Sought: the biaxial strain in the (001) plane at which the mean nearest-neighbour distance of Hf2TiSe3S3 (Cm) reaches 2.5145 Å, within 0.0010 Å. This is answered by calculations with PET-MAD-S 1.6+D3(BJ) in UPET 0.3.1. Only the settings -1.5, -0.75, 0, +0.75 and +1.5 % can be used for runs.

A first run at −1.5 % gives 2.5115 Å. The value so far is too low. Since stretching a crystal usually moves its atoms apart, −0.75 % was run next. It gave 2.5168 Å. A target of 2.5145 Å falls between the results of the adjacent settings −1.5 % and −0.75 %. Both miss the tolerance. The best available is −0.75 %, at 2.5168 Å. The target is reached at about −1.08 % on a straight line between the two results.